Among 12 crystals that contain indium, one with a band gap of 0.231 eV is sought, within 0.050 eV. The candidates are calculated one by one with optB88-vdW in SIESTA 5.4.2. The structures used here come from an earlier relaxation with PBEsol.

Below is the mean atomic mass of each candidate, known before the search.

| candidate | structure | mean atomic mass (u) |
|---|---|---|
| AlInO3 | R3c | 38.0 |
| AlGaIn2As4 | Pm | 78.3 |
| GaIn2P3 | P3m1 | 65.4 |
| ScGaIn2N4 | R-3m | 50.0 |
| AlIn4N5 | R-3m | 55.6 |
| Al3Ga2InAs6 | Cm | 65.4 |
| GaIn2N3 | P-3m1 | 56.9 |
| Ga2InN3 | P3m1 | 49.4 |
| GaIn4Sb5 | I-4 | 113.8 |
| Al6InAs2P5 | Imm2 | 41.5 |
| GaIn2As3 | P3m1 | 87.4 |
| AlGaIn2Sb2As2 | Pm | 90.0 |

Among crystals that contain indium, a higher mean atomic mass usually goes with a smaller band gap. The search uses this to pick the next candidate.

The first crystal tried is Al6InAs2P5, with a band gap of 1.279 eV. The value is too high. The next crystal, AlGaIn2As4, has a higher mean atomic mass of 78.3 u. The result is 0.261 eV. The search is complete after two runs. This crystal meets the target.